Goal: a work function of 4.509 eV for MoTe2 (single layer), within 0.002 eV, by choice of strain along the line at right angles to a shortest lattice vector under uniaxial stress. The runs are done with PBE in Quantum ESPRESSO. The calculations can be set up for the following settings and no others: -2, -1, 0, +1 and +2 %.

At -2 %, the first calculation yields 4.586 eV.

The first result, taken at an end of the range, was too high. This leaves only one direction open. Running with -1 % gives 4.558 eV.

The last two runs define a line that meets the target near +0.7 %. Running at +1 %, the nearest setting, gives 4.510 eV.

The result lies within the tolerance, and the target of 4.509 eV is met after three runs.